Exercise: which of 10 crystals of three elements has a Fermi velocity of 6.08 ×10⁵ m/s, within 0.20 ×10⁵ m/s? The Fermi velocity is calculated with RPBE in Quantum ESPRESSO, one candidate at a time. All crystal structures had first been relaxed with PBE. The candidates, with their known mean atomic mass:

| candidate | structure | mean atomic mass (u) |
|---|---|---|
| AlCu2Pt | Cmmm | 87.29 |
| CuSbSe2 | R3m | 85.81 |
| Co2NiRu | P-6m2 | 69.41 |
| LaInAg2 | Heusler | 117.37 |
| Mn2ZnCu | P4/mmm | 59.70 |
| AlCo2Ni | P-6m2 | 50.89 |
| CoBC | P-6m2 | 27.25 |
| Fe2CoPd | P4/mmm | 69.26 |
| Mn2ZnAu | P4/mmm | 93.06 |
| In2SbN | P-4m2 | 91.35 |

Earlier results for crystals of three elements show mean atomic mass and Fermi velocity mostly rising together: a higher mean atomic mass, a higher Fermi velocity. The next candidate is chosen accordingly.

1. Candidate 1 is CuSbSe2, which gives 3.27 ×10⁵ m/s.
2. This is too low, so a crystal with a higher mean atomic mass comes next: LaInAg2, with a mean atomic mass of 117.37 u. It gives 6.21 ×10⁵ m/s.

This is the crystal sought, found after two runs.